Among 9 crystals that contain magnesium, we look for one with a longitudinal speed of sound of 8.570 km/s, within 0.100 km/s. Each candidate is calculated in turn, using rigid-ion Morse in LAMMPS.

The following table collects the volume per atom of the candidates, as found in earlier calculations.

| candidate | structure | volume per atom (Å³) |
|---|---|---|
| Mg2Zn3O5 | Imm2 | 11.84 |
| Mg2TiGeO6 | R3 | 10.24 |
| MgCoO2 | R3m | 12.07 |
| MgZr2O5 | Cmcm | 13.81 |
| Mg3SiO5 | P4/nmm | 10.70 |
| Mg2ZrTiO6 | R3 | 11.24 |
| MgO | rock salt | 9.53 |
| MgScZnAl3O8 | R3m | 10.05 |
| Mg2GeSnO6 | Cm | 11.91 |

Earlier results for crystals that contain magnesium show that those with a larger volume per atom mostly have a lower longitudinal speed of sound. This guides the choice of the next candidate.

1. The search begins with Mg2ZrTiO6, which gives 7.715 km/s.
2. The result lies below the target. We therefore move to MgScZnAl3O8, with a smaller volume per atom of 10.05 Å³, and obtain 8.759 km/s.
3. From a straight line through the last two results, the target should lie at a volume per atom of about 10.27 Å³. Among the remaining crystals, Mg2TiGeO6 is closest with 10.24 Å³. Its result is 8.191 km/s.

It is worth recording where this search finishes. The bounds on the volume per atom are 10.05 Å³ and 10.24 Å³, fixed by the results so far and by the guiding rule, and no untried crystal falls between them. The best we managed was 8.759 km/s, for MgScZnAl3O8, after three runs in total.